Which of 12 crystals of space group C2/m has a formation energy of -0.403 eV/atom, within 0.090 eV/atom? The formation energy is calculated with r2SCAN in GPAW, one candidate at a time. Mean nearest-neighbour distance for each candidate, from earlier calculations:

```
candidate    mean nearest-neighbour distance (Å)
AgPSe2                                      2.39
VW2Si4Ge2                                   2.59
Hf2TaNbC4                                   2.26
Hf3N4                                       2.15
HfSi3O8                                     1.81
Al2Sn2O7                                    1.81
LiNbSe3                                     2.60
Li2ScAsS4                                   2.58
Al4CuRu                                     2.59
Hf4CdPt                                     2.93
SiGe3                                       2.40
ZrWSn2Se4S4                                 2.54
```

Among crystals of space group C2/m, a larger mean nearest-neighbour distance has mostly gone with a higher formation energy in earlier results, and the choice follows this. First: ZrWSn2Se4S4, giving -0.728 eV/atom. The result is too low. LiNbSe3, with the larger mean nearest-neighbour distance of 2.60 Å, follows and gives -0.954 eV/atom. The result for LiNbSe3 moved away from the target, against the rule of thumb, so mean nearest-neighbour distance is not all that counts. The search continues. Since the target is undershot, the next candidate is Hf4CdPt, whose mean nearest-neighbour distance is larger at 2.93 Å, and it returns -0.427 eV/atom. This crystal is therefore the answer, found after three runs.